## Finding the share of Ti replaced by V that gives TiN (rock salt) a chosen density of states near the Fermi level

We want to know at which share of Ti replaced by V the density of states near the Fermi level of TiN (rock salt) reaches 0.41 states/eV per atom, within 0.02 states/eV per atom. We answer this with SCAN calculations in VASP 6.6.1. Runs are available at 0, 50, 75 and 100 % and at no other settings.

A first calculation at 50 % returns 0.65 states/eV per atom.

The value lies above the target. One point does not show the direction of change, so we try 100 % next and get 0.83 states/eV per atom.

Because the last step moved the result away from the target, we go the other way, to 0 %. The result is 0.40 states/eV per atom.

The run at 0 % gives 0.40 states/eV per atom, which meets the target of 0.41 states/eV per atom. The search took three runs.